Search over biaxial strain in the (010) plane for WMo (Cmmm), target minimum optical phonon frequency 157.2 cm⁻¹ within 0.4 cm⁻¹, using EAM in LAMMPS. Choice of setting is restricted to -1.5, -0.75, 0, +0.75 and +1.5 %.

At 0 % the result is 150.4 cm⁻¹.

The value is below target. One run does not show which way to go, so +1.5 % is tried next, giving 140.2 cm⁻¹.

A straight line through the last two runs reaches the target near -1.00 %. The nearest available setting is -0.75 %, which gives 156.3 cm⁻¹.

Not yet there, so further on to -1.5 %: 158.5 cm⁻¹.

No match. The target of 157.2 cm⁻¹ sits between the results for the adjacent settings -1.5 % and -0.75 %, both outside tolerance. -0.75 % is closest with 156.3 cm⁻¹. A straight line between the two results meets the target at roughly -1.06 %.